Suppose we want the density of VC (rock salt) to be 5.981 g/cm³, give or take 0.020 g/cm³. What biaxial strain in the (001) plane is needed? Calculations with rev-vdW-DF2, using CP2K 2026.2, will tell us. You cannot pick any setting you like, though. A run can be carried out at -2, -1, 0, +1 and +2 % only.

A first run at 0 % returns 5.873 g/cm³.
With the value currently too low, we can use the fact that stretching a crystal usually lowers its density. This points us to −2 %, which gives 6.064 g/cm³.
Fitting a straight line to the last two runs puts the target at about −1.1 %. Running at the nearest available setting, −1 %, we obtain 5.967 g/cm³.
That meets the target: at −1 % the value is 5.967 g/cm³.